## Finding the pressure that gives P3N5 (Imm2) a chosen minimum direct gap

For P3N5 (Imm2), the question is which pressure gives a minimum direct gap of 3.030 eV, with a tolerance of 0.009 eV. The runs use rev-vdW-DF2 in CP2K. Calculations are available only at 0, 2, 4 and 6 GPa.

The search begins at 0 GPa, which gives 3.093 eV. The search began at the end of the range of settings, where the result came out too high. This leaves settings on one side only. With 4 GPa the calculation gives 3.011 eV. The target lies between the results at 0 GPa and 4 GPa, so the next run is at 2 GPa, between the two. It gives 3.054 eV. The settings 2 GPa and 4 GPa are neighbours, and the target of 3.030 eV lies between their results, yet neither result falls within the tolerance. The closer of the two is 4 GPa, with 3.011 eV. A straight line between the two results would reach the target at about 3.1 GPa.